Here the search runs over 11 crystals of space group C222_1: the aim is a Young's modulus of 273.4 GPa, within 10.0 GPa, and each candidate is calculated on its own with MACE-MPA-0 in MACE 0.3.16.

Earlier calculations already give the volume per atom of each candidate, as the table below shows.

\begin{tabular}{lr}
\hline
candidate & volume per atom (Å³) \\
\hline
Zn5Te2SeS2 & 24.5 \\
NaLiAl2S4 & 22.3 \\
AlGaBN3 & 9.1 \\
GePb3C2 & 22.7 \\
GaIn2P3 & 24.7 \\
Si2Ge3Pb & 24.6 \\
NaLiAl2Se4 & 26.0 \\
AlPO4 & 16.0 \\
Si3GeSnC5 & 11.9 \\
Ga2InSb3 & 31.8 \\
GeSn3C2 & 20.1 \\
\hline
\end{tabular}

The choice is guided by what earlier results show for crystals of space group C222_1: those with a larger volume per atom mostly have a lower Young's modulus. For NaLiAl2Se4, the first crystal calculated, the Young's modulus is 22.5 GPa. Too low, so we turn to a smaller volume per atom, choosing AlGaBN3 (9.1 Å³), which gives 320.2 GPa. A straight line through the last two results puts the target at a volume per atom of about 11.8 Å³. The nearest of the remaining candidates is Si3GeSnC5, at 11.9 Å³, and it gives 276.6 GPa. This is the crystal being sought, so the search ends here.